The question addressed here is what biaxial strain in the (001) plane gives In2Pt (antifluorite) a density of 10.90 g/cm³, allowing a deviation of 0.02 g/cm³. It is answered by calculations with PBEsol in SIESTA 5.4.2. The available settings are limited to -2, -1, 0, +1 and +2 %.

The value obtained at 0 %, the starting point, is 10.75 g/cm³. The result up to this point is too low. Given that stretching a crystal usually lowers its density, the setting -1 % is taken next, and it gives 10.83 g/cm³. The last two runs, joined by a straight line, point to approximately -1.9 %. At -2 %, the closest available setting, the value is 10.91 g/cm³. This agrees with the target of 10.90 g/cm³ within the tolerance, and the search ends after three runs.